The aim is to find, among 10 crystals of space group P-4m2, one with an elastic constant C11 of 179.30 GPa, within 10.00 GPa. Candidates are calculated one after the other with PBE in VASP. Earlier calculations give the mean nearest-neighbour distance of each candidate:

```
candidate   mean nearest-neighbour distance (Å)
MgHgSe2                                  2.6278
HfSiC2                                   2.0048
ZnCuO2                                   1.9890
Al2BiAs                                  2.5888
InBN2                                    1.7923
TaSiC2                                   1.9773
Zn2TeSe                                  2.5529
Rb3K3Cu2O2                               2.9538
CdHgTeS                                  2.6797
Cu3Ag3N2                                 2.0076
```

Earlier results for crystals of space group P-4m2 show that those with a larger mean nearest-neighbour distance mostly have a lower elastic constant C11. This guides the choice of candidates.

The first candidate is CdHgTeS. Its elastic constant C11 comes out as 66.59 GPa. This is too low, so the next candidate has a smaller mean nearest-neighbour distance: Zn2TeSe, with 2.5529 Å. It gives 87.60 GPa. Fitting a straight line to the last two points places the target near a mean nearest-neighbour distance of 1.9995 Å. HfSiC2, with 2.0048 Å, is nearest among those left and yields 310.48 GPa. Since the value is above the target, the search moves to a larger mean nearest-neighbour distance. Cu3Ag3N2, at 2.0076 Å, yields 174.98 GPa. This matches 179.30 GPa within the tolerance. The search ends here.